# Searching crystals of space group Pm-3m for a chosen elastic constant C11

Which of 10 crystals of space group Pm-3m has an elastic constant C11 of 434.45 GPa, within 20.00 GPa? To find out, we calculate the elastic constant C11 with PBEsol in VASP, one candidate at a time.

The table below collects the volume per atom of each candidate, taken from earlier calculations.

| candidate | volume per atom (Å³) |
|---|---|
| Zr4C3N | 12.509 |
| Hf3PbB | 19.052 |
| ScRh3B | 13.504 |
| Al8Pt3Ru5 | 13.374 |
| Mg3GaC | 16.727 |
| Zr3HfC4 | 12.607 |
| Ca3GeN | 21.590 |
| Sc3InO | 17.004 |
| Y3MgO | 21.810 |
| Mn3InC | 11.502 |

The choice is guided by a pattern seen earlier in crystals of space group Pm-3m. Those whose volume per atom is larger mostly have a lower elastic constant C11. The search begins with Zr4C3N, giving 524.69 GPa. The value lies above the target. A crystal with a larger volume per atom should help, so ScRh3B (13.504 Å³) is next, giving 434.19 GPa. This crystal fits the target of 434.45 GPa, and the search ends here.